The aim is to find the pressure that brings the maximum atomic spin moment of MnCoNi6 (R-3m) to 2.91 μB within 0.01 μB, using PBEsol calculations performed in the unnamed code. The available runs are restricted to the settings 0, 4, 8 and 16 GPa.

The search starts at 0 GPa, where the result is 2.98 μB.
Because the initial run was made at the extreme setting and its value was too high, the search could continue in one direction only. At 8 GPa the value is 2.84 μB.
A linear estimate from the last two runs places the target near 4.0 GPa. The closest setting available, 4 GPa, yields 2.91 μB.
With this result the target of 2.91 μB is met within the tolerance, and the search ends.

Listed in chronological order, the runs were as follows.

```
pressure (GPa),max. spin moment of an atom (μB)
0,2.98
8,2.84
4,2.91
```